Adjustment of share of In replaced by Ga for a prescribed lattice parameter a of InAs (zinc blende)

Sought: the share of In replaced by Ga that gives InAs (zinc blende) a lattice parameter a of 6.116 Å, within 0.020 Å. All runs were made with r2SCAN in the unnamed plane-wave code. No settings other than 0, 25, 50, 75 and 100 % were considered in the calculations.

A first run is made at 75 %. It gives 5.779 Å. This is too low, and the direction cannot be told from one run, so a second run is made at 100 %, giving 5.666 Å. A linear estimate through the last two results gives about 0 %. The closest available setting, 0 %, is used next and yields 6.108 Å. The target 6.116 Å is thereby reached within the tolerance, and no further runs were made.

A complete record of the runs, arranged in the order in which they were made, is given in the table below.

| share replaced (%) | a (Å) |
|---|---|
| 75 | 5.779 |
| 100 | 5.666 |
| 0 | 6.108 |